Among 11 crystals that contain magnesium, one with a transverse speed of sound of 3.63 km/s (tolerance 0.09 km/s) is sought. The transverse speed of sound is calculated candidate by candidate using SevenNet-0 in SevenNet.

The mean nearest-neighbour distance of each candidate, known from earlier calculations, is listed below.

```
candidate	structure	mean nearest-neighbour distance (Å)
MgZr2O5	Cmcm	2.05
MgZn6CdS8	P-42m	2.39
MgHg2Te2S	Imm2	2.71
Mg2CuAgAs2	P-4m2	2.70
Mg6TeSeS4	P3m1	2.51
Mg3Zn2CdO6	Pm	2.01
Mg6Cd2CN	P4/mmm	2.38
MgPbSeS	R3m	2.78
MgO	wurtzite	1.99
Ba2MgS3	P-6	2.62
MgSiP2	I-42d	2.34
```

The choice is guided by earlier results for crystals that contain magnesium: in these, the transverse speed of sound is mostly lower where the mean nearest-neighbour distance is larger. The first calculation, for MgO, gives a transverse speed of sound of 3.99 km/s. The result exceeds the target, so a crystal with a larger mean nearest-neighbour distance is needed. MgZr2O5, with 2.05 Å, gives 3.58 km/s. The search is complete after two runs, as this is the crystal sought.